### Finding the share of S replaced by Se that sets the density of BaS2 (C2/c)

The question is at which share of S replaced by Se the density of BaS2 (C2/c) reaches 4.040 g/cm³, within 0.050 g/cm³. Calculations with PBE in VASP answer it. Runs are available only at 0, 25, 50, 75 and 100 %.

The first setting is 50 %. It gives 4.296 g/cm³. The value exceeds the target. With only one run the direction is unclear. At 0 %, the second run gives 3.727 g/cm³. The last two runs, joined by a straight line, point to about 28 %. The next run is at 25 %, the nearest setting. It gives 4.021 g/cm³. This value lies close enough to the target of 4.040 g/cm³. The search is complete.